### Screening crystals that contain nickel for a chosen density

Which of 12 crystals that contain nickel has a density of 6.354 g/cm³, within 0.400 g/cm³? We calculate the density one candidate at a time with PBE in VASP.

Known values of the mean atomic mass for the candidates:

```json
[
  {"candidate": "TiNiRuW", "structure": "P4mm", "mean atomic mass (u)": 98},
  {"candidate": "Co5NiPd", "structure": "Cm", "mean atomic mass (u)": 66},
  {"candidate": "FeNiSi4", "structure": "R-3m", "mean atomic mass (u)": 38},
  {"candidate": "Ni2Ir", "structure": "I4/mcm", "mean atomic mass (u)": 103},
  {"candidate": "Al3Ni2Cu3", "structure": "P-6m2", "mean atomic mass (u)": 49},
  {"candidate": "Ni3Cu5", "structure": "P2/m", "mean atomic mass (u)": 62},
  {"candidate": "Mn3CoNi4", "structure": "Cmmm", "mean atomic mass (u)": 57},
  {"candidate": "NiO", "structure": "I-4m2", "mean atomic mass (u)": 37},
  {"candidate": "CoNiPt2", "structure": "Pmm2", "mean atomic mass (u)": 127},
  {"candidate": "Ti2NiS4", "structure": "C2/m", "mean atomic mass (u)": 40},
  {"candidate": "Sr2Ni3CuAs4", "structure": "C222", "mean atomic mass (u)": 71},
  {"candidate": "NiIr", "structure": "R-3m", "mean atomic mass (u)": 125}
]
```

We use a trend from earlier results for crystals that contain nickel: where the mean atomic mass is higher, the density is mostly higher.

The first candidate is Ni3Cu5. Its density comes out as 8.917 g/cm³. The value is above the target. We move to a lower mean atomic mass and try Ti2NiS4 (40 u), which gives 4.163 g/cm³. A straight line through the last two results puts the target at a mean atomic mass of about 50 u. Of the remaining crystals, Al3Ni2Cu3 comes nearest (49 u). It gives 6.062 g/cm³. That is the crystal we were after. The search ends.